Setting the band gap of CaCO3 (Pnma) by biaxial strain in the (001) plane

This search uses PBE in VASP 6.6.1 to find out at which biaxial strain in the (001) plane the band gap of CaCO3 (Pnma) comes to 4.805 eV, within 0.004 eV. Runs can be done only at 0, +0.8, +1.6 and +2.4 %, and at no other settings.

At +1.6 %, the first result is 4.778 eV.

This is too low, and the right direction is not yet known. At 0 %, the second run gives 4.715 eV.

Using a straight line through the two latest runs, the estimate is about +2.29 %. The nearest setting available is +2.4 %. Result: 4.803 eV.

That is within tolerance of the target, so the search stops here after three runs.

Below is a summary of all runs, in the same order in which they were carried out.

| strain (%) | band gap (eV) |
|---|---|
| 1.6 | 4.778 |
| 0 | 4.715 |
| 2.4 | 4.803 |